Choosing from crystals of space group P3m1 that contain sulfur by minimum direct gap

Which of 8 crystals of space group P3m1 that contain sulfur has a minimum direct gap of 3.228 eV, within 0.100 eV? I calculated the minimum direct gap for one candidate at a time, using HSE06+D3(BJ) in VASP. Structure relaxation was done earlier, with PBEsol.

The mean atomic mass of each candidate is already known and is listed below.

| candidate | mean atomic mass (u) |
|---|---|
| Zn5PbS6 | 60.54 |
| Mg2SeS | 39.91 |
| Mg2TeS | 52.07 |
| CdHgSeS | 106.01 |
| CdZnS2 | 60.48 |
| Cd2SeS | 83.96 |
| Mg2Zn2SeS3 | 44.32 |
| Zn2Hg2SeS3 | 88.39 |

The choice of candidates rests on earlier results for crystals of space group P3m1 that contain sulfur: those with a higher mean atomic mass mostly have a smaller minimum direct gap. First candidate: Zn5PbS6, giving 1.845 eV. Below the target. Mg2SeS has a lower mean atomic mass, 39.91 u, and gives 3.843 eV. The linear estimate from the last two results is a mean atomic mass of about 46.26 u. The closest remaining candidate is Mg2Zn2SeS3, at 44.32 u, giving 3.237 eV. This is the crystal in question. The search is finished after three runs.